Among 12 crystals that contain tellurium, a crystal with a Young's modulus of 56.2 GPa within 0.4 GPa is sought. The candidates are calculated one after another with bond-order in LAMMPS. Earlier calculations provide the mean nearest-neighbour distance for each candidate, as summarized below.

```
candidate           mean nearest-neighbour distance (Å)
CdTe (P3_121)                                    2.8494
ZnCd2Te3 (Cmc2_1)                                2.6856
ZnTe (wurtzite)                                  2.6109
Cd2TeSe (R3m)                                    2.6625
Cd4Te3Se (P-43m)                                 2.7068
Cd6TeSe5 (Cm)                                    2.6271
ZnTe (zinc blende)                               2.6105
ZnCdTe2 (R3m)                                    2.6648
ZnCdTe2 (I-42d)                                  2.6672
ZnCdTe2 (P-4m2)                                  2.6746
ZnCd3Te4 (P-43m)                                 2.7052
ZnCd4Te5 (Imm2)                                  2.7302
```

In earlier results for crystals that contain tellurium, crystals with a larger mean nearest-neighbour distance were mostly found to have a lower Young's modulus, and this was taken into account in choosing the next candidate.

Calculation of ZnCdTe2 (R3m) as the first candidate yields 49.9 GPa. This result is too low, so a crystal with a smaller mean nearest-neighbour distance is taken next: ZnTe (zinc blende), with a mean nearest-neighbour distance of 2.6105 Å. It gives 56.2 GPa. This crystal is therefore the one that was sought, and the search was concluded after two runs.